For Nb2O5 (Pmmn), a density of 4.413 g/cm³ is wanted, within 0.010 g/cm³. The biaxial strain in the (001) plane that gives it is found from PBE calculations in VASP. Calculations can be carried out at -1.2, 0, +1.2 and +2.4 %, and at no other settings.

The search is started at +1.2 %. The result is 4.334 g/cm³. The present value is too low. The side to search is set by a known relation: stretching a crystal usually lowers its density. Accordingly 0 % is used. It yields 4.408 g/cm³. The target of 4.413 g/cm³ is therefore reached within the tolerance. The search stops here.